The question here is at which biaxial strain in the (010) plane the density of KZr2BiO6 (C2/m) reaches 4.828 g/cm³, within 0.007 g/cm³, and calculations with r2SCAN in the unnamed plane-wave code are used to answer it. Only the settings -0.75, 0, +0.75 and +1.5 % are open to calculation, which means that the value in question has to be located within this fixed set.

The first run, at 0 %, gives 4.782 g/cm³.

It is known that stretching a crystal usually lowers its density. With the current value too low, this fixes the side on which the search must continue, and the run with -0.75 % returned 4.828 g/cm³.

This lies within the tolerance, and the search ends here.